Among 10 crystals of space group Cm, the workflow searches for one with a band gap of 1.75 eV within 0.10 eV. The band gap is obtained from HSE06 calculations in VASP, one candidate at a time. Before these calculations, the structures had been relaxed with a different method, PBE.

The candidates are listed below together with their mean atomic mass, which does not need to be calculated.

```
candidate    mean atomic mass (u)
Ge2Sn2TeSe3                  93.4
Ge2Bi2Te5                   133.5
Ge7SnPb4                    121.3
Ga5InSb3P3                   76.8
Si4SN4O                      21.6
AlGaInSb2As                  88.3
Al3Ga2As2P3                  46.3
ScInS3                       51.2
ZrHf2TiO8                    52.0
YSc2AlIn2N6                  43.3
```

Earlier results for crystals of space group Cm show that those with a higher mean atomic mass mostly have a smaller band gap. The next candidate is chosen with this in mind.

Starting with Ge7SnPb4, the calculated band gap is 0.00 eV.

To bring the value up, the next candidate should have a lower mean atomic mass. The choice is Ga5InSb3P3, at 76.8 u, which gives 0.81 eV.

From the last two points, a straight line predicts a mean atomic mass of roughly 25.2 u. The nearest remaining crystal is Si4SN4O, with 21.6 u. It yields 5.99 eV.

The last result exceeds the target, so ZrHf2TiO8 is calculated next, with a higher mean atomic mass of 52.0 u. It gives 3.58 eV.

At this point the workflow stops. The rule used to choose candidates, together with the results gathered, places the wanted mean atomic mass between 52.0 u and 76.8 u. None of the candidates not yet computed has a value in that interval, so no further run is started. The nearest result was that of Ga5InSb3P3, 0.81 eV.